The goal is the biaxial strain in its plane at which SnSe (single layer) has an ionisation energy of 4.47 eV, to within 0.03 eV. Each run uses HSE06@PBE in GPAW. The structures were relaxed beforehand with PBE. The choice of setting is limited to -2, -1, 0, +1 and +2 %.

The first setting tried is 0 %. It yields 4.60 eV. This is too high. With a single run the direction is unknown, so we test +2 % and get 4.90 eV.

A straight line through the last two results points to -0.9 %. The nearest setting we can use is -1 %. It gives 4.47 eV. This meets the target, 4.47 eV, within the tolerance. The search took three runs.